**Finding the strain along a shortest lattice vector under uniaxial stress that gives As2Se3 (single layer) a chosen electron affinity**

Calculations with WC in PySCF 2.15.1 are used to find the strain along a shortest lattice vector under uniaxial stress at which As2Se3 (single layer) has an electron affinity of 4.18 eV. A deviation of up to 0.03 eV is accepted. The structures were relaxed with a different method, LDA, before these calculations. The search is limited to the settings -2.4, -1.2, 0, +1.2 and +2.4 %, since runs are possible there and nowhere else.

The first setting is -1.2 %, and it gives 4.27 eV. That is too high. One run does not show which way to go, so a second run is made at 0 %. It gives 4.41 eV. A straight line through the last two points crosses the target at about -2.0 %. Of the available settings, -2.4 % is nearest. It gives 4.12 eV. Both -2.4 % and -1.2 % fall outside the tolerance, although the target of 4.18 eV lies between their results. They are neighbours, so no setting remains between them. The nearest result is that of -2.4 %, 4.12 eV. A straight line through the two results meets the target near -1.9 %.